Sought: the biaxial strain in the (0001) plane at which AlGaCu2O4 (P-3m1) has a minimum direct gap of 2.19 eV, within 0.01 eV. Calculated with LDA in CP2K. The crystal structures had been relaxed with PBEsol before these calculations. Calculations can be run at -1, 0, +1 and +2 % only.

The search starts at 0 %, with a result of 2.16 eV. Too low. With one run the direction is unknown, so a second run is made at −1 %: 2.20 eV. That is close enough to the target, so the search stops here. Between the runs, 2.19 eV is reached at about −0.75 % by interpolation.